Steering the in-plane stress of Pd (hcp) with the biaxial strain in the (10-10) plane

This search looks for the biaxial strain in the (10-10) plane that gives Pd (hcp) an in-plane stress of -2.8 GPa, within 0.5 GPa. Each run is a calculation with EAM in LAMMPS. The calculations could be run only at -2, -1, +1 and +2 %.

We start at -2 %. The result is -5.3 GPa. So far the value is too low. Physics tells us that more stretching needs more tensile stress. That points the search toward -1 %. The run there gives -2.6 GPa. This result is close enough to the target of -2.8 GPa. The search is over after two runs. By interpolation, the value would hit -2.8 GPa exactly at roughly -1.07 %.